## Worked example: choosing among crystals that contain oxygen by band gap

Using HSEsol calculations in VASP, one crystal at a time, we look among 9 crystals that contain oxygen for a band gap of 3.153 eV, within 0.080 eV. We start from structures that had already been relaxed with PBEsol.

The mean atomic mass is already known for every candidate and is listed in the table below.

<table>
<tr><th>candidate</th><th>structure</th><th>mean atomic mass (u)</th></tr>
<tr><td>Sr2TiSnO6</td><td>Fm-3m</td><td>43.8</td></tr>
<tr><td>Mg3ZnO4</td><td>R-3m</td><td>25.3</td></tr>
<tr><td>YVO4</td><td>I4_1/amd</td><td>34.0</td></tr>
<tr><td>Ca2Ta2O7</td><td>Fd-3m</td><td>50.4</td></tr>
<tr><td>Sr2NiMoO6</td><td>Fm-3m</td><td>42.6</td></tr>
<tr><td>BaSrTi2O6</td><td>Fm-3m</td><td>41.7</td></tr>
<tr><td>TiSiO4</td><td>F-43m</td><td>23.3</td></tr>
<tr><td>LaAlO3</td><td>cubic perovskite</td><td>42.8</td></tr>
<tr><td>Li2TiSiO5</td><td>P4/nmm</td><td>18.9</td></tr>
</table>

Earlier results for crystals that contain oxygen show that mean atomic mass and band gap mostly move in opposite directions, so that a higher mean atomic mass tends to go with a smaller value of band gap. We use this to guide the choice among the candidates. We start with Sr2NiMoO6, for which the calculation gives 2.855 eV. Since the result is too low, we choose BaSrTi2O6, whose mean atomic mass of 41.7 u is lower. The calculation gives 3.200 eV. The result meets the condition, so this is the crystal sought, found after two runs.